We seek, among 9 crystals that contain gallium, a crystal with a formation energy of -0.544 eV/atom. A deviation of 0.070 eV/atom is accepted. Each candidate is calculated separately with PBE, using Quantum ESPRESSO.

The table below gives the volume per atom of each candidate, taken from earlier calculations.

```
candidate      structure  volume per atom (Å³)
Al2Ga2InAsP4          Cm                22.388
CaLaGaO4            I4mm                13.055
Ga3B2SbAs4           R3m                20.795
AlGaPN        I2_12_12_1                15.341
AlGa2P2N            Imm2                17.157
ScGa3         Cu3Au type                17.463
Al3Ga2As3N2           Cm                17.563
GaIn4As3P2          Imm2                27.191
ScZn2Ga3O8          R-3m                11.144
```

We draw on earlier results for crystals that contain gallium. In these, a larger volume per atom usually comes with a higher formation energy. The search is guided accordingly.

1. The starting candidate is ScZn2Ga3O8. The value obtained is -2.017 eV/atom.
2. The value is too low. A larger volume per atom is called for, so Al3Ga2As3N2 comes next (17.563 Å³). The result is -0.421 eV/atom.
3. A linear estimate from the last two results points to a volume per atom near 17.068 Å³. The closest candidate left is AlGa2P2N, with 17.157 Å³. Its value is -0.426 eV/atom.
4. The result lies above the target. We therefore turn to a crystal with a smaller volume per atom: AlGaPN, at 15.341 Å³. Its value is -0.584 eV/atom.

The search is complete after four runs. This is the crystal sought.